Calculations with PBEsol in VASP are used to find the strain along [001] under uniaxial stress at which the density of SbAs3 (Pm) equals 6.26 g/cm³ within 0.01 g/cm³. The available settings are -1.6, -0.8, 0, +0.8 and +1.6 %. No other setting can be run.

At 0 %, the first calculation gives 6.17 g/cm³. It is known that stretching a crystal usually lowers its density. Because the current value is too low, the next run used −1.6 % and obtained 6.26 g/cm³. This is within the tolerance. The search is complete after two runs.